To find an effective electron mass of 0.872 mₑ within 0.030 mₑ among 16 crystals that contain silver, the candidates are calculated one by one with PBEsol in VASP.

Earlier calculations give the band gap of each candidate, listed in the following table.

```
candidate             band gap (eV)
RbY2AgF8 (P2_1/m)             2.739
AlAgSe2 (I-42d)               1.079
KAl2AgF8 (Cmmm)               3.137
CsKAgBiI2Br4 (I-4m2)          0.838
Rb2AgSb (Cmcm)                1.193
AgPO3 (Fd-3m)                 0.607
RbAg2I3 (Cmcm)                2.094
AlAgAs2P2 (C2)                0.896
NaLiIn4Ag2S8 (C2)             1.109
Ag3AsO3 (R3c)                 1.887
AlAg2F5 (P4/mmm)              1.589
CuAg2PS4 (I-4)                1.094
Ag3SnP7 (P2_1/m)              0.386
AgBiTeCl2 (Cmcm)              1.723
Na7AgO4 (R-3m)                0.959
Cu3AgBr4 (P-43m)              0.384
```

Earlier results for crystals that contain silver show that those with a larger band gap mostly have a larger effective electron mass. This guides the choice of candidates.

The first candidate is AlAg2F5, with an effective electron mass of 0.477 mₑ. To raise the value, the next candidate is RbY2AgF8, with a larger band gap of 2.739 eV. Its result is 0.870 mₑ. The crystal therefore meets the requirement, and no further candidate is examined.